Using r2SCAN+D3(BJ)-ATM in the unnamed plane-wave code, we calculate the Fermi velocity of Ta2CN (P3m1) at several settings of the biaxial strain in the (0001) plane, looking for the one that gives 4.00 ×10⁵ m/s within 0.02 ×10⁵ m/s. Runs are available at -3, -2, -1 and 0 % and at no other settings.

To begin, we try 0 %. The result is 3.67 ×10⁵ m/s. The value from the first run, made at the end of the range, is too low. The remaining settings all lie on one side, so -2 % comes next. It yields 3.85 ×10⁵ m/s.

Drawing a straight line through the last two results, we expect the target near -3.7 %. We run at -3 %, the closest setting we can use, and get 4.00 ×10⁵ m/s. This lies within the tolerance, so we are done.

The runs described so far are summarised below, in the order in which they were done.

| strain (%) | mean Fermi velocity (×10⁵ m/s) |
|---|---|
| 0 | 3.67 |
| -2 | 3.85 |
| -3 | 4.00 |